# Searching among crystals that contain chlorine for a chosen band gap

The search covers 14 crystals that contain chlorine. The target is a band gap of 4.6 eV with a tolerance of 0.2 eV, and each candidate is calculated singly with PBE+D4 in CP2K.

Earlier calculations give the mean nearest-neighbour distance of each candidate. The values are listed below.

```json
[
  {"candidate": "BaCdCl2F2", "structure": "R-3m", "mean nearest-neighbour distance (Å)": 2.505},
  {"candidate": "NaCl", "structure": "rock salt", "mean nearest-neighbour distance (Å)": 2.834},
  {"candidate": "Cs2CaH2Cl2", "structure": "P4/mmm", "mean nearest-neighbour distance (Å)": 2.781},
  {"candidate": "KCl", "structure": "rock salt", "mean nearest-neighbour distance (Å)": 3.155},
  {"candidate": "K3AgCl4", "structure": "Pm-3m", "mean nearest-neighbour distance (Å)": 3.059},
  {"candidate": "NaAg4Cl5", "structure": "C2/m", "mean nearest-neighbour distance (Å)": 2.770},
  {"candidate": "Rb2CaH2Cl2", "structure": "P4/mmm", "mean nearest-neighbour distance (Å)": 2.703},
  {"candidate": "AlCuCl4", "structure": "P2/m", "mean nearest-neighbour distance (Å)": 2.352},
  {"candidate": "AgBiCl4", "structure": "C2/m", "mean nearest-neighbour distance (Å)": 2.727},
  {"candidate": "Ca2Cd2AsPCl2", "structure": "Pmm2", "mean nearest-neighbour distance (Å)": 2.666},
  {"candidate": "BaCl2", "structure": "P-62m", "mean nearest-neighbour distance (Å)": 3.171},
  {"candidate": "LiAg4Cl5", "structure": "C2/m", "mean nearest-neighbour distance (Å)": 2.682},
  {"candidate": "KAgCl2", "structure": "P4/mmm", "mean nearest-neighbour distance (Å)": 2.944},
  {"candidate": "CuCl", "structure": "zinc blende", "mean nearest-neighbour distance (Å)": 2.326}
]
```

Among crystals that contain chlorine, the mean nearest-neighbour distance and the band gap mostly rise together, according to earlier results. The search uses this relation. For the first candidate, BaCdCl2F2, the band gap is 2.9 eV. The result is below the target. Moving to a larger mean nearest-neighbour distance leads to NaAg4Cl5, whose mean nearest-neighbour distance is 2.770 Å. The calculation gives 1.2 eV. For NaAg4Cl5, the value moved the wrong way. The mean nearest-neighbour distance alone does not determine the result. Further candidates are examined. Since the result is too low, a candidate with a larger mean nearest-neighbour distance is chosen. BaCl2 has a mean nearest-neighbour distance of 3.171 Å and gives 4.7 eV. It meets the target of 4.6 eV within the tolerance. The search ends after three runs.